Which of 14 crystals of space group Cm has an effective hole mass of 0.206 mₑ, within 0.040 mₑ? The effective hole mass is determined for one candidate at a time with VASP 6.6.1 using r2SCAN.

The table below lists the band gap of each candidate, taken from earlier calculations.

```
candidate    band gap (eV)
Al2GaIn2Sb5           0.74
PbSb2S3O3             2.23
Zn2Cd9HgS12           1.50
GeSnTeSe              0.32
Mg6Te4SeS             0.95
Ge6SnPbTe8            0.64
ZnCd4SeS4             1.42
Al5InAs3P3            1.79
MgTiO3                2.96
Cd4HgTeSe4            0.49
Rb2Au2I5Cl            0.72
MgSi2SnN4             1.23
YScAlN3               0.81
Ge2Bi2Te3S2           0.80
```

Among crystals of space group Cm, earlier results indicate that a larger band gap mostly goes together with a larger effective hole mass, which served as a guide in selecting the next candidate.

Beginning with PbSb2S3O3, one obtains an effective hole mass of 1.255 mₑ. As the result exceeds the target, the search turns to a crystal with a smaller band gap, namely Ge6SnPbTe8 (0.64 eV), and obtains 0.218 mₑ. This crystal is therefore the one that was sought, and the search ended there.